## Selecting one of the crystals of space group I-4 by its isotopically pure lattice thermal conductivity at 300 K

The aim is to find, among 10 crystals of space group I-4, a crystal whose isotopically pure lattice thermal conductivity at 300 K is 97 W/(m K) within 1 W/(m K). Each candidate is calculated in turn with PBEsol in the unnamed plane-wave code. For each candidate, the transverse speed of sound has been calculated before. These values are summarised in the table that follows.

```
candidate   transverse speed of sound (km/s)
GaCuHg2Se4                             1.707
Al4GaN5                                5.476
GaCuHg2S4                              1.946
Zn2GeSnAs4                             2.546
Al4GaAs5                               3.160
ZnAu2GeTe4                             1.587
Tl2CuAgTe4                             1.426
Al4GaP5                                4.163
ZnAg2GeTe4                             1.688
HfGe2SnO8                              3.141
```

The choice of candidates is guided by earlier results for crystals of space group I-4. In these, the isotopically pure lattice thermal conductivity at 300 K is mostly higher when the transverse speed of sound is higher.

1. For HfGe2SnO8, the first candidate, the isotopically pure lattice thermal conductivity at 300 K is 6 W/(m K).
2. The result is below the target. A higher transverse speed of sound is chosen next: Al4GaN5, with 5.476 km/s, which gives 98 W/(m K).

This value is within the tolerance. The search ends with this crystal, after two runs.